### Picking a crystal by density among crystals that contain cobalt

Among 15 crystals that contain cobalt, I looked for one with a density of 6.812 g/cm³, give or take 0.300 g/cm³. Each candidate was calculated separately with PBE in VASP.

These are the candidates, along with their mean atomic mass, which is already known:

```
candidate	mean atomic mass (u)
CoRu2Sn (Heusler)	95
AlCo2Ir (P4/mmm)	84
ZrCoSb (half-Heusler)	91
Al4CoNi (R-3m)	38
CoPdSi2 (P2_1/m)	55
AlCoAg (I4mm)	65
Al3Co (P-3m1)	35
Fe2CoPt (R3m)	91
Ti2Al3Co3 (P-4m2)	44
V3Co4MoSi4 (P-43m)	50
Co3Ni2Ru (P3m1)	66
Cr2GaCo (Heusler)	58
TiCo3Ir3Mo (P-4m2)	112
Fe4CoNi4Pt (Pm)	71
Co2Pd (P-6m2)	75
```

Earlier results for crystals that contain cobalt show that a higher mean atomic mass mostly goes with a higher density, so that's a useful guide for picking the next candidate.

1. First up: Al3Co, with a density of 4.044 g/cm³.
2. Since the result is below the target, I picked a crystal with a higher mean atomic mass, CoPdSi2 with 55 u, and got 6.888 g/cm³.

This crystal fits 6.812 g/cm³, which means the search is over after two runs.